### Searching films that contain germanium for a target electron affinity

This section searches 10 films that contain germanium for one whose electron affinity is 5.6 eV, within 0.1 eV. Each candidate is calculated in turn with PW91 in SIESTA. The calculations start from structures that had been relaxed beforehand with PBEsol.

For each candidate, the band gap is already known from earlier calculations and is given below.

```
candidate,crystal structure,film,band gap (eV)
SiGe(100),I-4m2,"7.8 Å, H-capped",1.2
Si3GeSn2(100),I-4m2,"4.1 Å, H-capped",1.5
Cu2GeS3(010),Cc,16.7 Å,0.5
CdGeAs2(110),I-42d,8.4 Å,0.6
CdGeN2(11-20),P3m1,4.9 Å,0.3
SiGeO4(001),P2_1,14.1 Å,2.7
MgGeN2(100),Pna2_1,13.8 Å,1.4
Ge3N4(0001),P6_3/m,4.6 Å,0.4
MgGeO3(001),C2/c,5.1 Å,2.8
Ca2Ge2Te3Se3(010),Cm,9.6 Å,0.9
```

Since earlier results for films that contain germanium show that those with a larger band gap mostly have a smaller electron affinity, the band gap of each candidate offered a guide to where its electron affinity would lie.

Si3GeSn2(100) is calculated first. Its electron affinity is 3.4 eV.

This is too low, so a crystal with a smaller band gap is next: Ge3N4(0001), whose band gap is 0.4 eV. It gives 5.6 eV.

This matches the target of 5.6 eV, so the search stops with this crystal.